Which pressure brings the lattice parameter a of B2TeS2 (I4_1md) to 6.1209 Å, within 0.0060 Å? Calculations with PET-OMat-S in UPET 0.3.1 can answer this. Runs are possible at 0, 1.5, 3 and 4.5 GPa and at no other settings.

At 1.5 GPa, the calculation gives 6.2045 Å.
Because pressure usually shortens the lattice parameters, and the current value is too high, the appropriate next step is 3 GPa. The run there gives 6.1608 Å.
Linearly, the target would be reached at about 4.4 GPa. The nearest setting available is 4.5 GPa, and it yields 6.1191 Å.
With the result inside the tolerance, the search stops at this point.

Below is a summary of every run mentioned above, listed in the order in which it was made.

| pressure (GPa) | a (Å) |
|---|---|
| 1.5 | 6.2045 |
| 3 | 6.1608 |
| 4.5 | 6.1191 |